The pressure at which ZnTe (zinc blende) reaches a chosen minimum direct gap

Using PBE+U in VASP, we calculate the minimum direct gap of ZnTe (zinc blende) at several values of the pressure until it reaches 1.383 eV, within 0.010 eV. Calculations are available only at 0, 0.5, 1, 1.5 and 2 GPa, so the answer has to be chosen from among these settings.

The search opens with a run at 0 GPa, which gives 1.323 eV. We started at one end of the available settings, and the value there is too low. Only the settings on the opposite side can help, so the next run uses 0.5 GPa and yields 1.379 eV. This meets the target of 1.383 eV within the tolerance, which ends the search.